Finding a crystal with a set minimum direct gap among crystals with the cubic perovskite structure

The question was which of 11 crystals with the cubic perovskite structure has a minimum direct gap of 5.373 eV, within 0.200 eV. We calculated the minimum direct gap for one candidate at a time with AM05 in Quantum ESPRESSO.

We used the known mean atomic mass of the candidates, listed here.

```
candidate	mean atomic mass (u)
CsGeCl3	62.38
CsGeBr3	89.05
CaTiO3	27.19
CsGeI3	117.25
KZnF3	32.29
CaSnO3	41.36
BaZrO3	55.31
CsCaBr3	82.54
CsPbBr3	115.96
KMgF3	24.08
SrTiO3	36.70
```

Among crystals with the cubic perovskite structure, a higher mean atomic mass had mostly gone with a smaller minimum direct gap in earlier results, and we chose candidates accordingly.

First calculated was CsGeI3, with a minimum direct gap of 0.400 eV. The value was below the target. We moved to a lower mean atomic mass and took CaSnO3 (41.36 u), which gave 2.564 eV. Too low. The next candidate, KMgF3, had a lower mean atomic mass of 24.08 u and came out at 7.349 eV. From a linear estimate through the last two results, the target lay near a mean atomic mass of 31.22 u. Of the candidates left, KZnF3 came closest with 32.29 u. It gave 5.338 eV. That matched the target of 5.373 eV, and no further crystals were checked.